Matching a wanted effective hole mass within crystals that contain niobium

Which of these 14 crystals that contain niobium has an effective hole mass of 0.4 mₑ, within 0.1 mₑ? We calculate the effective hole mass one candidate at a time with PBE in CP2K. Structure relaxation was done first, with PBEsol, and the values here build on those structures. For each candidate, the minimum direct gap is already known from earlier calculations, as listed here.

```
candidate	structure	minimum direct gap (eV)
KLiNb2Se4	P-3m1	1.3
Ba3CaNb2O9	P6_3/mmc	3.2
NbInO4	P-4m2	2.3
NbInPb2O6	P4/mmm	1.6
TaNbAl2O8	Imm2	2.3
Nb2Te2O9	Fdd2	3.0
YNbO4	P-4m2	2.1
Li2TaNbSe6	R3	0.7
NbAlO4	C2/c	2.8
LiNb2AgO6	R32	1.3
NbInSn2O6	P4/mmm	1.4
YNbO4	P2/c	3.7
Nb2O5	C2/m	2.9
Li2TaNbO6	C2	3.9
```

Among crystals that contain niobium, a larger minimum direct gap has mostly gone with a larger effective hole mass in earlier results. That guides which candidate we try. We start with TaNbAl2O8: 1.8 mₑ. Too high. We move to a smaller minimum direct gap and take Li2TaNbSe6, with 0.7 eV, which gives 0.5 mₑ. That matches the target 0.4 mₑ within the tolerance, so this is the crystal we wanted.